Among 13 sheets that contain selenium, I looked for one with an electron affinity of 3.805 eV, within 0.080 eV, calculating the electron affinity with HSE06+D3 in VASP for one candidate at a time. As a starting point, here are the mean nearest-neighbour distances of the candidates from earlier calculations.

```json
[
  {"candidate": "Ga2Se5", "form": "single layer", "mean nearest-neighbour distance (Å)": 2.418},
  {"candidate": "ZrSn3Se8", "form": "2 layers", "mean nearest-neighbour distance (Å)": 2.687},
  {"candidate": "Mg2Al2Se5", "form": "single layer", "mean nearest-neighbour distance (Å)": 2.452},
  {"candidate": "HfSe2", "form": "4 layers", "mean nearest-neighbour distance (Å)": 2.661},
  {"candidate": "MgPSe3", "form": "2 layers", "mean nearest-neighbour distance (Å)": 2.295},
  {"candidate": "Hf2TiSe4S2", "form": "single layer", "mean nearest-neighbour distance (Å)": 2.547},
  {"candidate": "In2TeSe", "form": "2 layers", "mean nearest-neighbour distance (Å)": 2.739},
  {"candidate": "BiSe2", "form": "2 layers", "mean nearest-neighbour distance (Å)": 2.557},
  {"candidate": "SbSe2", "form": "single layer", "mean nearest-neighbour distance (Å)": 2.489},
  {"candidate": "Sb2Te2Se", "form": "single layer", "mean nearest-neighbour distance (Å)": 2.903},
  {"candidate": "Al2Se5", "form": "single layer", "mean nearest-neighbour distance (Å)": 2.405},
  {"candidate": "AlIn2Se3", "form": "2 layers", "mean nearest-neighbour distance (Å)": 2.492},
  {"candidate": "AsSe2", "form": "single layer", "mean nearest-neighbour distance (Å)": 2.362}
]
```

For sheets that contain selenium, earlier results indicate that the electron affinity is mostly larger where the mean nearest-neighbour distance is larger. The choice of candidates followed this.

1. For AsSe2, the first candidate, the result was 3.187 eV.
2. To bring the value up, the next crystal needed a larger mean nearest-neighbour distance. I took AlIn2Se3, with 2.492 Å, and the result was 3.849 eV.

This is the crystal sought. The search took two runs in total.